# Searching crystals of space group Amm2 for a chosen longitudinal speed of sound

One by one, 14 crystals of space group Amm2 are calculated with PET-OMat-S in UPET, with the goal of finding a longitudinal speed of sound of 3.184 km/s within 0.200 km/s.

For every candidate, the mean atomic mass is known in advance and is given in the following table.

```json
[
  {"candidate": "Hf3WO8", "mean atomic mass (u)": 70.61},
  {"candidate": "In3Ag5", "mean atomic mass (u)": 110.48},
  {"candidate": "ZrCo2SnH6", "mean atomic mass (u)": 33.38},
  {"candidate": "Hf2Co4Si3Ge", "mean atomic mass (u)": 74.96},
  {"candidate": "ZrMoH", "mean atomic mass (u)": 62.73},
  {"candidate": "Ca2AuGe", "mean atomic mass (u)": 87.44},
  {"candidate": "Si7Ge", "mean atomic mass (u)": 33.65},
  {"candidate": "Ag2HgSnSe2S2", "mean atomic mass (u)": 94.64},
  {"candidate": "Pd2Pt4Ge3", "mean atomic mass (u)": 134.56},
  {"candidate": "RbKBaSr5", "mean atomic mass (u)": 87.50},
  {"candidate": "TaWO5", "mean atomic mass (u)": 63.54},
  {"candidate": "NbWMoC3", "mean atomic mass (u)": 68.12},
  {"candidate": "Ca2ZnPt", "mean atomic mass (u)": 85.15},
  {"candidate": "Si7Sn", "mean atomic mass (u)": 39.41}
]
```

Earlier results for crystals of space group Amm2 show that those with a higher mean atomic mass mostly have a lower longitudinal speed of sound. This trend guides the choice among the candidates.

The first candidate is Ca2AuGe, and its longitudinal speed of sound comes out as 3.626 km/s. Since the value is too high, we move to a crystal with a higher mean atomic mass, namely Ag2HgSnSe2S2 at 94.64 u. Its result is 3.343 km/s. That crystal meets the target within the tolerance, so the search concludes here, having taken two runs.